Calculations with PBEsol in GPAW are used to find the share of Se replaced by Te at which CaSe (rock salt) has a volume per atom of 28.561 Å³, within 0.300 Å³. Calculations can be carried out at 0, 25, 50, 75 and 100 % and at no other settings.

The search is started at 25 %, where 26.927 Å³ is obtained. The value falls short of the target. Since the direction is not known from a single run, a second run is made at 75 %, giving 29.852 Å³.

A straight line through the last two runs reaches the target at about 53 %. The nearest available setting, 50 %, gives 28.424 Å³. The target of 28.561 Å³ is thereby met within the tolerance. No further runs are needed.